The aim is to find the share of Se replaced by S at which the lattice parameter c of Se (P3_121) reaches 4.9243 Å, within 0.0400 Å. Calculations with PBE+D3(BJ) in VASP 6.6.1 answer this. Calculations could be carried out at 0, 33.3, 50, 91.7 and 100 % and at no other settings.

Run one is at 100 %, with a result of 4.4114 Å. Since the first setting lies at one end of the range, a result that is too low leaves only one side open. The search moves to 91.7 %. This run gives 4.4589 Å. Fitting a straight line to the last two runs points to about 10.4 %. We take 0 % as the nearest option. The result is 5.1357 Å. By a linear estimate, the target lies at roughly 28.6 %. The run is made at 33.3 %, the nearest available setting. It returns 4.8988 Å. This is close enough to the target value of 4.9243 Å. The search therefore ends.

The runs described above are summarised here in the order in which they were performed.

```
share replaced (%)   c (Å)
100                 4.4114
91.7                4.4589
0                   5.1357
33.3                4.8988
```